At what biaxial strain in the (0001) plane does the density of states near the Fermi level of TaS2 (R3m) reach 0.875 states/eV per atom, within 0.005 states/eV per atom? Calculations with optB88-vdW in VASP answer this. Only -2, -1, 0, +1 and +2 % are open to calculation.

The first setting tried is 0 %. It yields 0.812 states/eV per atom. That is too low. One run does not show which way to go, so we try +2 %. This gives 0.878 states/eV per atom. That is within the tolerance, so no further run is needed. Total: two runs. The exact value 0.875 states/eV per atom would fall at roughly +1.91 %, by interpolation between runs.